At which biaxial strain in the (0001) plane does Li2ZrN2 (P-3m1) reach an in-plane stress of 6.6 GPa, within 0.7 GPa? This is determined by calculations with r2SCAN in VASP 6.6.1. Calculations are available only at -1.6, -0.8, +0.8 and +1.6 %.

Starting value: -7.3 GPa at -1.6 %. The current value is too low. Since more stretching needs more tensile stress, the next setting is +0.8 %, which gives 3.6 GPa. Fitting a straight line to the last two results puts the target near +1.46 %. The run at +1.6 %, the closest available setting, gives 6.4 GPa. This value meets the target within the tolerance, and the search is finished after three runs.